The search covered 11 crystals of space group P6_3/mmc, and the aim was a band gap of 3.2 eV, within 0.1 eV. The band gap was obtained for each candidate in turn with LDA in ABINIT. The crystal structures had been relaxed beforehand with PBE. Before the search, the mean atomic mass of every candidate was available. These values are listed in the table that follows.

| candidate | mean atomic mass (u) |
|---|---|
| AgBiO2 | 87.21 |
| ScAgO2 | 46.21 |
| LiBeAs | 30.29 |
| CsMgCl3 | 52.71 |
| YAgO2 | 57.19 |
| LiBeBi | 74.98 |
| C | 12.01 |
| GaAgO2 | 52.40 |
| Ge | 72.63 |
| NaBiO2 | 65.99 |
| Sn | 118.71 |

In choosing among the candidates, use was made of earlier results for crystals of space group P6_3/mmc: those with a higher mean atomic mass had mostly shown a smaller band gap.

The first crystal calculated was Sn. Its band gap came out at 0.0 eV.

As the value was below the target, YAgO2 was calculated next, having a lower mean atomic mass, 57.19 u. It gave 2.4 eV.

A linear estimate from the last two results placed the target near a mean atomic mass of 36.68 u. The closest remaining candidate was LiBeAs, with 30.29 u, which gave 1.3 eV.

With LiBeAs, the search moved away from the target, contrary to the rule of thumb. The mean atomic mass clearly did not account for everything, and the search continued. As the value was below the target, C was calculated next, having a lower mean atomic mass, 12.01 u. It gave 3.2 eV.

The crystal examined last was accordingly the one being looked for.